Finding a crystal with a given minimum direct gap among crystals of four elements

Among 10 crystals of four elements, I look for one whose minimum direct gap is 3.67 eV within 0.08 eV. Each candidate gets its own r2SCAN calculation in VASP 6.6.1. I took the structures from an earlier relaxation with PBEsol. The mean atomic mass of all candidates is known beforehand. It is given in the following table.

<table>
<tr><th>candidate</th><th>structure</th><th>mean atomic mass (u)</th></tr>
<tr><td>LaAl2BiO6</td><td>R32</td><td>50</td></tr>
<tr><td>HfZn2GeO6</td><td>R3</td><td>48</td></tr>
<tr><td>LiZr2BiS6</td><td>Pmm2</td><td>59</td></tr>
<tr><td>MgZnCd2Se4</td><td>P3m1</td><td>79</td></tr>
<tr><td>LiHf2BiO6</td><td>R3</td><td>67</td></tr>
<tr><td>Ba6SiGeO10</td><td>I-42m</td><td>60</td></tr>
<tr><td>TaGe2BiO6</td><td>Amm2</td><td>63</td></tr>
<tr><td>Ca2LaNbO6</td><td>Fm-3m</td><td>41</td></tr>
<tr><td>Mg4SiGeO8</td><td>P3m1</td><td>23</td></tr>
<tr><td>Zn3CdSeS3</td><td>R3m</td><td>60</td></tr>
</table>

Earlier results for crystals of four elements show that those with a higher mean atomic mass mostly have a smaller value of minimum direct gap. I use this to choose the next candidate.

1. The search begins with LiZr2BiS6. Its minimum direct gap is 1.73 eV.
2. Since this falls short, the next candidate should have a lower mean atomic mass. I choose Ca2LaNbO6, at 41 u, and get 3.53 eV.
3. Below the target. A crystal with a lower mean atomic mass comes next, Mg4SiGeO8 with 23 u, giving 4.66 eV.

After three runs, I stopped the search at this point. The results so far and the rule guiding the search place the wanted crystal at a mean atomic mass between 23 u and 41 u, yet none of the candidates I have not tried falls in that interval. The closest result was that of Ca2LaNbO6, at 3.53 eV.